For Si (diamond), which biaxial strain in the (111) plane brings the maximum zone-centre phonon frequency without LO shift to 507.9 cm⁻¹, within 1.0 cm⁻¹? We calculate it with PBEsol, using VASP. The settings we can actually compute are -2, -1, 0, +1 and +2 %, and no others.

Starting from +2 %, we obtain 500.4 cm⁻¹. The first run used a setting at the end of the range. Its result was too low. Only settings on one side remain. The next run uses +1 %. It gives 504.1 cm⁻¹. Fit a straight line to the last two results and the target lands at roughly 0.0 %. At 0 %, the nearest setting, we get 508.3 cm⁻¹. This is close enough to 507.9 cm⁻¹, within the tolerance. The search ends after three runs.

All the runs so far appear below, from first to last.

| strain (%) | max. phonon at Γ, no LO shift (cm⁻¹) |
|---|---|
| 2 | 500.4 |
| 1 | 504.1 |
| 0 | 508.3 |